For GaN (wurtzite), the aim is a minimum direct gap of 1.66 eV, within 0.02 eV. The question is what biaxial strain in the (0001) plane gets there, and PBEsol calculations in VASP answer it. Here the choice is restricted: a run can be set up at 0, +1, +2 and +3 %, but nowhere else.

At 0 %, the starting point, the result is 1.90 eV.
With the first run at a limit of the range and its value too high, the remaining candidates all lie on one side. Trying +2 % next gives 1.66 eV.
With that, the target of 1.66 eV is met within the tolerance after two runs.